# Picking one of the crystals that contain lithium by its maximum zone-centre phonon frequency without LO shift

The task is to find, among 14 crystals that contain lithium, a crystal whose maximum zone-centre phonon frequency without LO shift is 301.6 cm⁻¹ to within 20.0 cm⁻¹. Each candidate is calculated in turn with MACE-MPA-0, using MACE 0.3.16.

Before starting, we gather the mean nearest-neighbour distance of each candidate from earlier calculations in the following table.

```
candidate,mean nearest-neighbour distance (Å)
Li2Hf2O5 (P4/mmm),2.151
Li2TaNbO6 (P4/m),2.072
Li2GeSe3 (Cm),2.383
Li2Ag (R3m),2.812
KLiTaNbO6 (R3),2.010
Li2SnO3 (Cmc2_1),1.962
SrLi2TaNbSe7 (Cmmm),2.611
LiZr2Hf (Pmm2),3.073
Li2VBiO6 (P4/m),2.024
LiInPt2F8 (I422),2.083
LiAgSiO3 (Pmm2),1.790
Li4Hg2SiGeO8 (Pm),1.857
Li2ZnSnS4 (Pmn2_1),2.390
LiTbPb (half-Heusler),2.884
```

For crystals that contain lithium, earlier results suggest that a larger mean nearest-neighbour distance mostly goes with a lower maximum zone-centre phonon frequency without LO shift. This trend helps us decide which candidate to try next. As a first candidate we take Li2VBiO6, which gives 795.3 cm⁻¹. Since we are above the target, the next candidate should have a larger mean nearest-neighbour distance. We choose LiTbPb, whose mean nearest-neighbour distance is 2.884 Å, and get 363.2 cm⁻¹. A straight line through the last two results puts the target at a mean nearest-neighbour distance of about 3.007 Å. Of the candidates left, LiZr2Hf is closest, at 3.073 Å. It gives 304.6 cm⁻¹. With this result the search is over, because this crystal is the one being sought.